This page follows a search among 13 crystals of space group R3m for a minimum direct gap of 0.44 eV, within 0.10 eV. Each candidate gets its own r2SCAN+rVV10 calculation in VASP. A relaxation with PBEsol provides the crystal structures for these calculations.

We start from the mean atomic mass, already known for all candidates:

\begin{tabular}{lr}
\hline
candidate & mean atomic mass (u) \\
\hline
Ga2AsP & 61.3 \\
BeSnAs2 & 69.4 \\
SiGe & 50.4 \\
Cd2TeS & 96.1 \\
K2TeBr3Cl3 & 61.3 \\
AlBN2 & 16.5 \\
GaB3SbAs3 & 56.1 \\
Ga3In2P5 & 59.4 \\
MgScGa3CdO8 & 37.1 \\
SnPbTeS & 121.4 \\
Y2ScInN4 & 49.2 \\
ScZnAlO4 & 28.8 \\
Mg4HgS5 & 45.8 \\
\hline
\end{tabular}

Earlier results for crystals of space group R3m show that those with a higher mean atomic mass mostly have a smaller minimum direct gap. We use this to guide the choice.

For AlBN2, the first candidate, we get 4.49 eV. This is too high, so we move to a crystal with a higher mean atomic mass: Cd2TeS, with 96.1 u. It gives 0.44 eV. This crystal meets the target of 0.44 eV, so the search ends after two runs.